Our target is a maximum zone-centre phonon frequency without LO shift of 304.2 cm⁻¹, within 20.0 cm⁻¹, among 11 crystals that contain tantalum. Candidates are calculated one at a time with PET-OMAD-S in UPET.

For guidance we list the known mean atomic mass of each candidate:

```
candidate         mean atomic mass (u)
TaNbC (P3m1)                        95
TaAs2 (C2/m)                       110
TaVMoP3 (P-6)                       70
Ta3VC2N2 (P3m1)                     81
Ta3W2Si2C3 (R3m)                   100
TaMo4CN4 (P-6m2)                    63
TaNbSe3 (P2_1/m)                   102
TaAgP2 (R-3m)                       88
TaMo3N4 (P-3m1)                     66
HfTaNbC3 (Imm2)                     81
Ta2NbPO10 (Pm)                      46
```

We are guided by earlier results for crystals that contain tantalum, in which a higher mean atomic mass mostly came with a lower maximum zone-centre phonon frequency without LO shift.

Calculating TaAgP2 first, we find a maximum zone-centre phonon frequency without LO shift of 329.4 cm⁻¹.

Being above the target, this calls for a candidate with a higher mean atomic mass. TaNbC, at 95 u, gives 647.3 cm⁻¹.

Against expectation, the value for TaNbC moved away from the target, so the mean atomic mass is only part of the picture. We continue nonetheless. Since the value is too high, the next candidate should have a higher mean atomic mass. We chose TaAs2, with 110 u, and found 264.8 cm⁻¹.

Following a straight line through the previous two results, the target lies at a mean atomic mass of about 108 u. We therefore take TaNbSe3, whose mean atomic mass of 102 u is closest among the rest, and obtain 299.5 cm⁻¹.

The result falls within the tolerance, so this is the crystal the search was after.